# Tuning the density of GaBPN (P3m1) by pressure

This protocol describes a search for the pressure at which the density of GaBPN (P3m1) equals 4.18 g/cm³ within 0.02 g/cm³. All runs use vdW-DF-C09 in SIESTA 5.4.2. Each run must use one of the settings 0, 2, 4 and 6 GPa. Other settings are not available.

The starting point is 0 GPa, with a result of 4.00 g/cm³.
Known from physics: pressure raises the density. With the current value too low, the search moves to 2 GPa and obtains 4.14 g/cm³.
Since the last step moved toward the target but fell short, we continue in the same direction to 6 GPa, which yields 4.35 g/cm³.
The runs at 2 GPa and 6 GPa lie on either side of the target. A run at 4 GPa, between them, gives 4.26 g/cm³.
No available setting meets the tolerance. The target of 4.18 g/cm³ falls between the results for the neighbouring settings 2 GPa and 4 GPa, yet both miss it by too much. Closest is 2 GPa, which gave 4.14 g/cm³. Interpolating linearly between the two results, the target would be reached at about 2.7 GPa.